Matching a wanted volume per atom within crystals that contain gallium

This part records a search among 12 crystals that contain gallium for a volume per atom of 10.7 Å³, within 0.7 Å³. Each candidate was calculated on its own with PBEsol in SIESTA 5.4.2. Each candidate is listed below with its mean atomic mass, known in advance.

```
candidate       structure  mean atomic mass (u)
AlGaIn2Sb2As2          Cm                  90.0
Ga6BiSbAs4          P-4m2                  87.4
Ga4InSb3As2           R3m                  90.9
GaAlN2                 Cm                  31.2
GaInO3                 Cm                  46.5
AlGa2As3             P3m1                  65.2
Ga2In2As3P           Pmm2                  78.1
AlGa3In2As6            C2                  76.3
AlGa2Sb3             Imm2                  88.6
Ti2GaSi          P6_3/mmc                  48.4
AlGaInSb3              Cm                  96.1
ScAlGa2P4      I2_12_12_1                  41.9
```

Earlier results show that, among crystals that contain gallium, a higher mean atomic mass mostly goes with a larger volume per atom. This guided which candidate I tried next.

For the first candidate, AlGa2As3, I obtained 23.3 Å³. The result was above the target, so the next run was GaAlN2, with its lower mean atomic mass of 31.2 u. It gave 11.0 Å³. With this result within the tolerance, the search is over after two runs, and this is the crystal I was after.